The task is to find which of 10 crystals of space group Pm has a minimum direct gap of 4.5 eV, within 0.1 eV. The minimum direct gap is calculated one candidate at a time with r2SCAN in the unnamed plane-wave code. For each candidate, the mean atomic mass is already known, as listed below.

| candidate | mean atomic mass (u) |
|---|---|
| HfSi7C8 | 29.4 |
| Ga7BAs8 | 68.6 |
| ZrSi4GeN8 | 27.7 |
| HfSi2Ge3N8 | 40.3 |
| ZrSi2Ge3N8 | 34.1 |
| Al5B3N8 | 17.5 |
| Al2GaBN4 | 23.8 |
| TiSi2Ge3N8 | 31.0 |
| HfTi3O8 | 37.5 |
| Ba2SrTi3O9 | 43.3 |

For crystals of space group Pm, earlier results suggest a trend: the mean atomic mass and the minimum direct gap tend to move in opposite directions, so those with a higher mean atomic mass mostly have a smaller minimum direct gap. This guides which one to pick. The first candidate is Ba2SrTi3O9, and its minimum direct gap comes out at 3.0 eV. That is too low, so the next candidate should have a lower mean atomic mass: Al2GaBN4, with a mean atomic mass of 23.8 u. It gives 3.9 eV. The result is below the target. I therefore moved to a crystal with a lower mean atomic mass, namely Al5B3N8 (17.5 u), which gives 4.5 eV. This crystal is the answer, since its result is within the tolerance of the target.